# How I found the biaxial strain in the (001) plane for a chosen strain normal to the plane in CoNi2Cu (C2/m)

Here the goal is a strain normal to the plane of 2.2 % for CoNi2Cu (C2/m), to within 0.2 %, by adjusting the biaxial strain in the (001) plane. I did the calculations with PET-OMat-S in UPET. The only settings I can do runs at are -2, -1, +1 and +2 %.

I started at +1 % and got -1.0 %. The current value is too low. I went to -2 % because a crystal that is stretched in a plane usually gets thinner across it, and that run returned 2.1 %. That falls inside the tolerance, and the search took two runs in total.